In this example we have 16 crystals of four elements and want to find one whose effective electron mass is 0.84 mₑ, within 0.02 mₑ. The effective electron mass is calculated for one candidate at a time, using revTPSS in VASP. The table below lists the band gap of all candidates, taken from calculations done earlier.

```json
[
  {"candidate": "SrCaTeS (R3m)", "band gap (eV)": 1.564},
  {"candidate": "LaCN2Cl (P2_1/m)", "band gap (eV)": 3.410},
  {"candidate": "Li2NbBiO6 (Fm-3m)", "band gap (eV)": 0.943},
  {"candidate": "Ca2NbAlO6 (Fm-3m)", "band gap (eV)": 2.871},
  {"candidate": "Na2NbBiO6 (Fm-3m)", "band gap (eV)": 0.805},
  {"candidate": "Li2TaVO6 (R-3)", "band gap (eV)": 1.447},
  {"candidate": "ZnCdSnO3 (Pmm2)", "band gap (eV)": 0.399},
  {"candidate": "Nb4Fe4Sb3As (P-43m)", "band gap (eV)": 0.508},
  {"candidate": "Mg4SiSnO8 (P3m1)", "band gap (eV)": 2.956},
  {"candidate": "K2NbBiO6 (Fm-3m)", "band gap (eV)": 0.477},
  {"candidate": "Ga3InSbP3 (Cm)", "band gap (eV)": 0.529},
  {"candidate": "Rb2CdSe2O6 (R-3m)", "band gap (eV)": 3.965},
  {"candidate": "Mg2TiSnO6 (P4/mmm)", "band gap (eV)": 1.052},
  {"candidate": "Y3AlInN5 (R3m)", "band gap (eV)": 0.982},
  {"candidate": "Hf2SiSnO8 (I-4m2)", "band gap (eV)": 3.437},
  {"candidate": "ScInB2S6 (R-3)", "band gap (eV)": 1.418}
]
```

Earlier work on crystals of four elements shows a trend that helps here, since a larger band gap tends to come with a larger effective electron mass. Following this trend, we can pick the next candidate more sensibly.

We begin with Ga3InSbP3, whose effective electron mass comes out as 0.08 mₑ. To bring the value up toward the target, we pick a crystal with a larger band gap, namely Ca2NbAlO6 with 2.871 eV. It yields 0.83 mₑ. That is close enough to 0.84 mₑ, which makes this crystal the one we wanted. We needed two runs to find it.